We search 10 lithium vacancies for a defect formation energy of 1.2 eV, within 0.1 eV, calculating one candidate at a time with PET-OMat-S in UPET.

The following table gives the outward shift of the neighbours of every candidate, as found in earlier calculations.

\begin{tabular}{lrrr}
\hline
candidate & crystal structure & defect & mean outward shift of neighbours (Å) \\
\hline
LiMgSb & half-Heusler & Li vacancy, cell of 23 atoms & -0.208 \\
LiFeAs & P4/nmm & Li vacancy, cell of 23 atoms & -0.008 \\
Li2AgSn & F-43m & Li vacancy (next to 4 Ag and 4 Li), cell of 31 atoms & -0.127 \\
Li4BrCl3 & Cmmm & Li vacancy (next to 1 Br and 5 Cl), cell of 31 atoms & 0.074 \\
LiIn2Ru & Heusler & Li vacancy, cell of 31 atoms & -0.117 \\
LiAg3 & P6\_3/mmc & Li vacancy, +3\% biaxial strain in the (0001) plane, cell of 23 atoms & -0.012 \\
Li7Sn2 & Cmmm & Li vacancy (site 1 of 6), cell of 35 atoms & -0.183 \\
LiGa & Fd-3m & Li vacancy, cell of 31 atoms & -0.247 \\
LiMnAs & P4/nmm & Li vacancy, cell of 23 atoms & 0.011 \\
LiSrH3 & cubic perovskite & Li vacancy, cell of 39 atoms & 0.086 \\
\hline
\end{tabular}

Since earlier results for lithium vacancies show that a larger outward shift of the neighbours mostly comes with a higher defect formation energy, we choose the next candidate with this in mind.

1. We start with the Li vacancy in Li7Sn2 and obtain a defect formation energy of 0.3 eV.
2. The value is too low. A larger outward shift of the neighbours should help, so we take the Li vacancy in Li2AgSn, whose outward shift of the neighbours is −0.127 Å, and obtain 1.1 eV.

This crystal satisfies the target of 1.2 eV, which ends the search.